Calculations with PET-MAD-S 1.6+D3(BJ) in UPET are used to determine the biaxial strain in its plane at which Sn3Se4S2 (single layer) has a mean nearest-neighbour distance of 2.6467 Å, within 0.0010 Å. Runs can be carried out at -0.8, 0, +0.8 and +1.6 %, and at no other settings.

For the first run, at 0 %, the value obtained is 2.6386 Å.

As the result is too low and stretching a crystal usually moves its atoms apart, the search moves to +0.8 %. That run gives 2.6467 Å.

Since the target of 2.6467 Å is met within the tolerance, the search stops here.